# Target effective hole mass for YScTaNbO8 (P2) through adjustment of the strain along [001] under uniaxial stress

The target is an effective hole mass of 1.82 mₑ for YScTaNbO8 (P2), with a tolerance of 0.01 mₑ. We vary the strain along [001] under uniaxial stress and calculate each setting with PBEsol in VASP. For this question the available settings are -3.6, -2.4, -1.2 and 0 %. Intermediate values cannot be run.

The search begins at -3.6 %, with a result of 1.80 mₑ. Because the first run already sat at the end of the range and came out too low, every remaining setting lies on one side of it. We therefore continued with -2.4 % and obtained 1.82 mₑ. With this result inside the tolerance, the search is complete. It took two runs in total.